# Selecting a crystal by formation energy from a set of crystals of four elements

Using PBEsol calculations in VASP, one crystal at a time, we look among 12 crystals of four elements for a formation energy of -1.432 eV/atom, within 0.100 eV/atom.

Before any calculation, the mean atomic mass of all candidates is known. It is listed below.

```
candidate    structure  mean atomic mass (u)
MnPtTeSe          Pmma                   114
La2AlRuO6        Fm-3m                    50
MnAl2FeSn2       P-4m2                    67
YTi2AuO6        Pmn2_1                    48
Mg4GaCuO6         P2/m                    27
Li4TeSeO8         Amm2                    26
MgCdW2O6        Pmn2_1                    60
ZrSi2Ge2C         P3m1                    51
TiNb3Al4Ru8       R-3m                    78
Rb2SnBrCl5        I4mm                    61
Mg3HgTe3S         Pmm2                    86
Sr2CrGeO6        P-3m1                    40
```

To guide the choice, we use what earlier results for crystals of four elements show, namely that a higher mean atomic mass usually comes with a higher formation energy. We start with La2AlRuO6, for which the calculation gives -2.777 eV/atom. That falls short, so we pick a candidate with a higher mean atomic mass, namely Mg3HgTe3S (86 u), which yields -0.708 eV/atom. If the last two results are joined by a straight line, the target falls at a mean atomic mass of about 73 u. The remaining candidate closest to this is TiNb3Al4Ru8, with 78 u, and we find -0.672 eV/atom. The step to TiNb3Al4Ru8 went against the rule of thumb and away from the target. The mean atomic mass alone does not settle the matter, so we go on. Since the result is too high, we choose MgCdW2O6, whose mean atomic mass of 60 u is lower. The calculation gives -1.809 eV/atom. From a linear estimate through the last two results, the target should lie at a mean atomic mass near 66 u. Of the candidates still open, MnAl2FeSn2 at 67 u is nearest. It gives -0.114 eV/atom. The straight line through the two latest results meets the target at a mean atomic mass of about 62 u. Among the remaining crystals Rb2SnBrCl5, with 61 u, is closest, and its result is -1.515 eV/atom. This time we obtain -1.515 eV/atom for Rb2SnBrCl5, which meets the target after six runs.